A crystal of required change in volume per atom, sought among chlorine-doped crystals

This entry seeks a crystal with a change in volume per atom of 1.30 %, within 0.10 %, among 10 chlorine-doped crystals. Each candidate is calculated in turn with PBE, using Quantum ESPRESSO 7.5. For each candidate, the distance to the site's neighbours has already been calculated. The values are as follows.

```
candidate   crystal structure                      defect  mean distance to neighbours (Å)
LiCoO2                   R-3m  Cl-doped, cell of 28 atoms                             2.26
MnO2                   P4_2nm  Cl-doped, cell of 36 atoms                             2.19
ZrO2                   P2_1/c  Cl-doped, cell of 24 atoms                             2.59
Ti4C3N                   R-3m  Cl-doped, cell of 32 atoms                             2.38
CdBiS2Br                 C2/m  Cl-doped, cell of 30 atoms                             2.92
ZnO                  wurtzite  Cl-doped, cell of 36 atoms                             2.43
Y2SiGeO7                   Cm  Cl-doped, cell of 33 atoms                             2.55
Pb2SeS                   R-3m  Cl-doped, cell of 28 atoms                             3.19
MgCd2Te2Se               P3m1  Cl-doped, cell of 24 atoms                             2.89
TiN                 rock salt  Cl-doped, cell of 32 atoms                             2.40
```

Among chlorine-doped crystals, a larger distance to the site's neighbours has mostly gone with a smaller change in volume per atom in earlier results, and the choice is guided by this. The first calculation, for Cl-doped Y2SiGeO7, yields 2.59 %. The value lies above the target, so Cl-doped MgCd2Te2Se, whose distance to the site's neighbours of 2.89 Å is larger, is calculated next, giving 2.14 %. With the result above the target, Cl-doped Pb2SeS follows, having a distance to the site's neighbours of 3.19 Å, which is larger. Its result is 1.27 %. This crystal meets the target within the tolerance and is the one sought, found after three runs.